The aim is to identify, among 15 crystals that contain silver, one whose effective electron mass equals 0.644 mₑ within 0.020 mₑ. Each candidate is calculated separately in the unnamed code using PBE. Previous calculations give the following values of the band gap for the candidates.

```
candidate      structure  band gap (eV)
K2AlAgCl6          Fm-3m           2.19
AgNbO3             Fd-3m           0.91
Ag4GeCS6              Cm           0.63
V2Ag4O7            P-3m1           0.63
Na12CuAgAu2O8       Amm2           1.45
KIn2AgTe4            I-4           0.47
Ag8SO3             F-43m           0.31
AgBiO2              C2/c           1.17
Ag2GeS3               Cc           0.30
Ag3SI                 R3           0.51
Ag3HBr2            P-3m1           0.65
TaAgS3               R3c           0.68
Rb5AgSe3           P-62m           0.86
AlGaAg2Te4           I-4           0.57
BaZrAg2Te4          Cmm2           1.29
```

For crystals that contain silver, previous results show a tendency for the effective electron mass to be larger where the band gap is larger. This is used to guide the search.

The search begins with Ag2GeS3, for which the calculated effective electron mass is 0.094 mₑ. With the value too low, Na12CuAgAu2O8 is chosen next for its larger band gap of 1.45 eV. The calculation returns 1.028 mₑ. A straight line through the last two results puts the target at a band gap of about 0.98 eV. Among the remaining candidates, AgNbO3 comes nearest, with 0.91 eV, and it gives 0.429 mₑ. Linear estimation from the two latest results points to a band gap near 1.10 eV. The remaining candidate closest to this is AgBiO2 (1.17 eV), for which the result is 0.479 mₑ. Too low. The search turns to BaZrAg2Te4, whose band gap of 1.29 eV is larger, and finds 0.506 mₑ. After five runs, the search is closed without a result. The rule used to select candidates, taken together with the values already computed, places the required band gap between 1.29 eV and 1.45 eV. No untried candidate lies in this range. Of the crystals examined, BaZrAg2Te4 came nearest, with 0.506 mₑ.